**Which of the films with (100) faces meets the band gap target**

Using LDA in VASP, candidates from 11 films with (100) faces are calculated in turn to find a band gap of 3.03 eV, within 0.10 eV.

Each candidate and its mean nearest-neighbour distance, computed earlier:

```
candidate       crystal structure                     film  mean nearest-neighbour distance (Å)
Pd2GeSn(100)               Pmn2_1                    5.3 Å                                 2.49
VIrO4(100)                   Cmmm                    6.3 Å                                 1.86
SnO2(100)                I4_1/amd                    8.0 Å                                 2.00
PtIrGe2(100)               Pmn2_1                    3.7 Å                                 2.45
CO2(100)                 P4_12_12                    9.9 Å                                 1.32
TaNbSb2(100)                 Imm2                    7.3 Å                                 2.74
BaCu2PbO3(100)                  –  13 Å, Pb at the surface                                 1.95
Au4S3O3(100)                   C2                    8.6 Å                                 2.07
Sr2HfTiO6(100)               I4/m                   11.1 Å                                 2.03
SiGeO4(100)               P-42_1m                    8.5 Å                                 1.76
ZrO2(100)                P4_2/nmc                   10.7 Å                                 2.02
```

Earlier results for films with (100) faces show that those with a larger mean nearest-neighbour distance mostly have a smaller band gap. This guides the choice.

VIrO4(100) is calculated first and gives 0.00 eV. Since the value is too low, CO2(100) is tried next for its smaller mean nearest-neighbour distance of 1.32 Å. It gives 4.34 eV. Since the value is too high, SiGeO4(100) is tried next for its larger mean nearest-neighbour distance of 1.76 Å. It gives 3.10 eV. Close enough to 3.03 eV, so this crystal is the one looked for.